# Crystals that contain silicon with a target elastic constant C33: a computational search

The aim is to find, among 9 crystals that contain silicon, a crystal whose elastic constant C33 equals 117.41 GPa to within 10.00 GPa. Candidates are evaluated successively by r2SCAN calculations with VASP. For each candidate, the volume per atom has been determined in earlier calculations. These values are collected below.

| candidate | volume per atom (Å³) |
|---|---|
| SiGe2Sn (P-4m2) | 24.83 |
| SiGeSn2O8 (I-4m2) | 11.04 |
| NiSi (P4/mmm) | 10.93 |
| SiC (wurtzite) | 10.33 |
| AuSi (NiAs type) | 17.92 |
| SrSi2 (I4/mmm) | 29.18 |
| Ca6SiGeO2 (P4/mmm) | 20.91 |
| Si7C (P-4m2) | 17.36 |
| Si3C (P-4m2) | 14.69 |

Within crystals that contain silicon, a larger volume per atom has mostly been found together with a lower elastic constant C33 in previous results, and this observation informs which candidate is examined next. The search starts with SiC, which gives 577.59 GPa. The result being too high, the search proceeds to SrSi2, whose volume per atom of 29.18 Å³ is larger. It returns 118.93 GPa. This crystal is therefore the one sought, and the search ends after two runs.